# Matching a target shear modulus within a set of crystals that contain zinc

Objective: one of 9 crystals that contain zinc with a shear modulus of 33.65 GPa, to within 0.60 GPa. Method: Stillinger-Weber in LAMMPS, one candidate per run. For each candidate, the mean nearest-neighbour distance is available from earlier calculations and is given in the table below.

```
candidate      structure  mean nearest-neighbour distance (Å)
Zn4HgTe5            Imm2                                 2.66
Zn2CdHgTe2Se2       Pmm2                                 2.57
Zn2Cd3Se3S2           Cm                                 2.45
Zn3HgTe4              Cm                                 2.66
Zn5CdSe2S4            Cm                                 2.39
Zn2CdHg7Te10          P1                                 2.74
Zn2TeSe           Pmc2_1                                 2.51
ZnCd5SeS5             P2                                 2.47
Zn3CdTeSeS2           Cm                                 2.44
```

Previous results for crystals that contain zinc establish a tendency for the shear modulus to be lower where the mean nearest-neighbour distance is larger. The search makes use of this.

The search starts with Zn4HgTe5: 18.96 GPa. The last value lies below the target. Moving to a smaller mean nearest-neighbour distance, Zn3CdTeSeS2 (2.44 Å) is calculated, and 33.92 GPa is obtained. This crystal meets the criterion. The search ends after two runs.